Which of 10 crystals of space group R-3m has a maximum zone-centre phonon frequency without LO shift of 138 cm⁻¹, within 10 cm⁻¹? The maximum zone-centre phonon frequency without LO shift is calculated with PBEsol in VASP 6.6.1, one candidate at a time.

The following table gives each candidate with its volume per atom, taken from earlier calculations.

```
candidate  volume per atom (Å³)
Ta2Al3Co                  14.41
NaBiTe2                   32.07
Ba2SbCl                   38.07
NiRuSi4                   13.90
KYO2                      15.74
CsInS2                    26.29
InBiTe2                   32.18
ThBi                      29.98
Ca2SbI                    33.43
KYSe2                     28.15
```

Among crystals of space group R-3m, a larger volume per atom has mostly gone with a lower maximum zone-centre phonon frequency without LO shift in earlier results, and the search uses this as a guide.

The search begins with KYSe2. Its maximum zone-centre phonon frequency without LO shift is 211 cm⁻¹.

The value is too high, so we turn to InBiTe2, whose volume per atom is larger at 32.18 Å³. Its result is 104 cm⁻¹.

A linear estimate from the last two results places the target near a volume per atom of 30.90 Å³. The closest remaining candidate is ThBi, at 29.98 Å³, with 136 cm⁻¹.

With a result inside the tolerance, this is the crystal sought, found after three runs.